To find the biaxial strain in the (0001) plane at which the band gap of MgZnO2 (P3m1) comes to 3.87 eV within 0.01 eV, we ran GLLB-SC calculations in GPAW. The crystal structures had been relaxed with PBE before these calculations. Only the settings 0, +1.2, +2.4 and +3.6 % were available for the runs.

At +3.6 %, the first calculation gave 3.78 eV. After the first run at the end of the range gave too low a value, the only settings left were on one side of it. We ran +1.2 % next. The result was 3.85 eV. A straight line through the last two runs reached the target at about +0.5 %. The nearest available setting was 0 %, which gave 3.87 eV. This was close enough to 3.87 eV, which ended the search after three runs.